Which pressure brings the density of SrTi2SnO6 (P4/mmm) to 5.687 g/cm³ within 0.006 g/cm³? Runs with AM05 in VASP answer this. Calculations exist for 0, 1.5, 3 and 4.5 GPa and for no other settings.

The first run, at 0 GPa, gives 5.554 g/cm³. The current value is too low, and pressure raises the density. We therefore try 1.5 GPa and get 5.599 g/cm³. A straight line through the last two runs reaches the target near 4.4 GPa. The closest available setting is 4.5 GPa, which gives 5.684 g/cm³. The value is close enough. The search ends after three runs.